RPBE calculations in SIESTA are run on 11 crystals that contain tungsten, one at a time, until one shows a density of states near the Fermi level of 1.053 states/eV per atom within 0.030 states/eV per atom. The geometries come from a prior relaxation with PBEsol. Known values of mean atomic mass for all candidates:

| candidate | mean atomic mass (u) |
|---|---|
| TaWGe4 (Cmmm) | 109 |
| TaNbW2 (F-43m) | 160 |
| WC (Cmcm) | 98 |
| WMoSi4 (C2/m) | 65 |
| TaW2Mo (F-43m) | 161 |
| TaWSi4 (Cmmm) | 80 |
| TaW (R-3m) | 182 |
| TaW (Cmmm) | 182 |
| Ba2CuWO6 (I4/mmm) | 62 |
| WN (wurtzite) | 99 |
| W2MoSi6 (C2/m) | 70 |

Earlier calculations on crystals that contain tungsten show mean atomic masses and densities of states near the Fermi level rising mostly together: a higher mean atomic mass tends to come with a higher density of states near the Fermi level. The search relies on this.

1. The first candidate is WMoSi4, with a density of states near the Fermi level of 0.082 states/eV per atom.
2. Since the value falls short of the target, we pick TaW (R-3m), with a higher mean atomic mass of 182 u. Its result is 1.063 states/eV per atom.

This crystal is the one that was looked for, so the search ends after two runs.